In this example, the question is at which pressure the volume per atom of NiS (NiAs type) reaches 12.09 Å³, within 0.05 Å³. To answer it, we run calculations with PBEsol in VASP. Keep in mind that runs can only be done at the following settings: 0, 5, 10 and 15 GPa.

Our first try is at 0 GPa, and it gives 12.74 Å³. So far the value is too high. Since pressure lowers the volume per atom, the next setting should lie on the side this points to, so we try 10 GPa. It gives 12.06 Å³. That is within the tolerance of the target, so the search is finished. An interpolation between the runs suggests that exactly 12.09 Å³ lies at about 9.56 GPa.